# Reaching a set strain normal to the plane in CuAuSnBi (P3m1) by adjusting the biaxial strain in the (11-20) plane

For CuAuSnBi (P3m1), the biaxial strain in the (11-20) plane is varied until the strain normal to the plane reaches 2.60 % within 0.20 %. Each run is a PBE calculation in CP2K 2026.2. The data set covers -2, -1, +1 and +2 % and no intermediate settings.

A first calculation at −1 % yields 1.28 %. It is known that a crystal that is stretched in a plane usually gets thinner across it. With the current value too low, the next setting is −2 %, and it gives 2.58 %. Since this lies within the tolerance of the target, no further runs are needed.